## Screening crystals of space group P-62m by bulk modulus

This search looks for a bulk modulus of 299.8 GPa, within 5.0 GPa, among 9 crystals of space group P-62m. Each candidate is calculated in turn with SevenNet-0 in SevenNet. Known values of the volume per atom, from earlier calculations, are listed for each candidate in the table.

| candidate | volume per atom (Å³) |
|---|---|
| ThRb2F6 | 18.101 |
| TaNb5C6 | 11.376 |
| ThCs2F6 | 20.057 |
| ScNiGe | 15.611 |
| Zr3Ga2Cu4 | 16.199 |
| ThNa2F6 | 13.619 |
| TiMoSi | 15.159 |
| V10Si3Sn3 | 15.187 |
| ThK2F6 | 16.537 |

Previous results on crystals of space group P-62m indicate that the bulk modulus is mostly lower where the volume per atom is larger. The search relies on this trend.

The search begins with ThNa2F6. Its bulk modulus is 50.0 GPa. The value lies below the target, so we move to a smaller volume per atom. TaNb5C6 has 11.376 Å³ and gives 299.0 GPa. It matches 299.8 GPa within the tolerance. The search ends after two runs.